**The biaxial strain in the (0001) plane at which ZrWC2 (P-6m2) reaches a given in-plane stress**

The question here is what biaxial strain in the (0001) plane brings the in-plane stress of ZrWC2 (P-6m2) to -6.683 GPa, within 1.000 GPa. Runs with PBE in CP2K are used to find it. The settings covered by the runs are -2, -1, +1 and +2 %. No other settings can be checked with this data.

The first run, at -2 %, gives -12.822 GPa. We know that more stretching needs more tensile stress. With the value so far too low, the next run is placed at +1 %. It gives 5.774 GPa.

From a straight line through the last two points, the target lies at about -1.0 %. The run at -1 %, which is closest to that, gives -6.189 GPa. Since this falls within the tolerance, the search is complete.

The following table gives each of these runs in turn, in the same order as they were carried out.

```
strain (%)  in-plane stress (GPa)
-2                        -12.822
1                           5.774
-1                         -6.189
```